The question is which thickness of a film with (110) faces brings the band gap of CdTe (zinc blende) to 2.11 eV, within 0.04 eV. Each run uses HSE06@PBE in GPAW. The geometries come from an earlier relaxation with PBE. Runs can be made at 4.7, 7, 9.4 and 11.7 Å and at no other settings.

The first run, at 4.7 Å, gives 2.61 eV.

The first run used the extreme setting and gave a value that is too high, so only settings on one side remain. The next is 9.4 Å, which gives 2.01 eV.

The results at 4.7 Å and 9.4 Å bracket the target. At 7 Å, between them, the result is 2.11 eV.

That meets the target of 2.11 eV within tolerance. The search stops here, after three runs.